The aim is to find the biaxial strain in its plane at which the band gap of GaSe (single layer) reaches 1.9 eV, to within 0.1 eV. This is answered with PBEsol calculations in GPAW 26.7.0. The set of permitted settings is limited to 0, +1, +2 and +4 %, and any run must use one of these.

Starting at 0 % yields 2.1 eV. The first run was made at one end of the range of settings, and its value came out too high. Only settings on one side of it therefore remain, so +2 % was run next, giving 1.6 eV. On a linear estimate from the two most recent runs, the target lies near +0.8 %. A run at +1 %, the nearest available setting, gives 1.9 eV. This falls within tolerance, so the search is complete after three runs.

For reference, the runs are summarised below in the sequence in which they were made.

```
strain (%)  band gap (eV)
0                     2.1
2                     1.6
1                     1.9
```